Target density for TaNb4CrN6 (P3m1): search over strain along [11-20] under uniaxial stress

We search for the strain along [11-20] under uniaxial stress that brings the density of TaNb4CrN6 (P3m1) to 8.998 g/cm³, allowing 0.007 g/cm³, using PET-MAD-S 1.6 in UPET. Only the settings -0.8, 0, +0.8 and +1.6 % can be computed, and the search is restricted to them.

At 0 %, the first result is 9.082 g/cm³.

So far the result is too high. It is known that stretching a crystal usually lowers its density. This points to +0.8 % as the next setting, which yields 9.041 g/cm³.

The straight line through the last two results meets the target at roughly +1.64 %. Running at the nearest setting, +1.6 %, gives 8.998 g/cm³.

With this, the target is met and the search is complete.